The task: find the pressure at which AlGaB2N4 (R3m) has a minimum direct gap of 3.832 eV, give or take 0.008 eV. Each trial is an AM05 calculation run in SIESTA. All crystal structures were first relaxed with r2SCAN, and the calculations were then done on those structures. Keep in mind that results can be obtained for 0, 3, 6 and 9 GPa only, so those are the settings we can check.

Our first try is at 9 GPa, and it comes out at 3.880 eV.

We began at one end of the range and got a value above the target. The search can only continue in one direction now. Trying 6 GPa gives 3.833 eV.

We are within the tolerance now, and the search stops.